Which of 9 crystals that contain magnesium has a shear modulus of 49 GPa, within a tolerance of 2 GPa? To answer this, the shear modulus of individual candidates is calculated in turn with PBE in VASP 6.6.1.

Earlier calculations provide the formation energy for every candidate. These values are collected below.

| candidate | formation energy (eV/atom) |
|---|---|
| Li2MgPbP2O8 (P-3) | -2.34 |
| MgCo2O4 (Pmmn) | -1.50 |
| Mg3PN (Pnma) | -0.76 |
| Mg4ZnS5 (I4/m) | -1.24 |
| MgTlH3 (cubic perovskite) | 0.07 |
| MgZn4Te4Se (Imm2) | -0.57 |
| MgHf2ZnO6 (R3) | -2.90 |
| Mg7Ti (Fm-3m) | 0.08 |
| MgZn2Cd2S5 (R3m) | -0.83 |

The choice of candidates draws on earlier results for crystals that contain magnesium, which indicate that a higher formation energy mostly goes together with a lower shear modulus. The first candidate is Mg7Ti, with a shear modulus of 23 GPa. This value is too low, so a crystal with a lower formation energy is considered next: Mg4ZnS5, whose formation energy is -1.24 eV/atom. It gives 50 GPa. As this value is within the tolerance of the target, the search is concluded, and this crystal is the one sought.